### Screening of sheets that contain chlorine for a target ionisation energy

An ionisation energy of 7.96 eV, within 0.08 eV, is sought among 11 sheets that contain chlorine. For this purpose, the candidates are calculated individually with GPAW at the HSE06@PBE level. Structural relaxation was carried out with r2SCAN+D3(BJ) before the calculations reported here.

The band gap of each candidate, known from earlier calculations, is listed in the following table.

```
candidate                     form  band gap (eV)
Bi2BrClO2                 2 layers            3.3
AgBiCl2O              single layer            2.6
MgCd2Cl6                  3 layers            5.2
Zn3CdCl8                  2 layers            5.6
Mg3ICl5               single layer            6.1
ZnGeCl6                   2 layers            4.0
AlClO                     3 layers            7.5
AlCl3                     2 layers            6.9
YCl3                      2 layers            6.4
CdCl2      turned 180°, Cl over Cl            5.2
GaTeCl                    2 layers            3.1
```

Earlier results for sheets that contain chlorine show that those with a larger band gap mostly have a higher ionisation energy. This was used to guide the choice of candidates.

1. The search is started with Zn3CdCl8, which gives 8.74 eV.
2. With the result above the target, ZnGeCl6 is selected next for its smaller band gap of 4.0 eV. This yields 8.69 eV.
3. A crystal with a smaller band gap is required because the result lies above the target. AgBiCl2O, with a band gap of 2.6 eV, is calculated next and gives 6.04 eV.
4. From a linear estimate, a band gap of about 3.6 eV is expected to give the target. The calculation is therefore performed for Bi2BrClO2 (3.3 eV), the closest remaining candidate, giving 7.89 eV.

This crystal is thus the one sought, and no further candidates were calculated. In total, four runs were made.